Here the aim is to adjust the pressure until the minimum direct gap of SiGeO4 (P-6m2) comes within 0.02 eV of 5.16 eV. Each run is a calculation with r2SCAN in the unnamed code. The available settings are limited to 0, 2, 4 and 8 GPa, and the answer must be sought among these.

To begin with, we try 0 GPa, and the result is 5.03 eV. With the first run at an end of the range and its result too low, the remaining candidates lie on one side. 2 GPa is run next and gives 5.17 eV.

Since this value is close enough to the target of 5.16 eV, the search is complete. It took two runs. Interpolation between the runs places the exact value of 5.16 eV at about 1.86 GPa.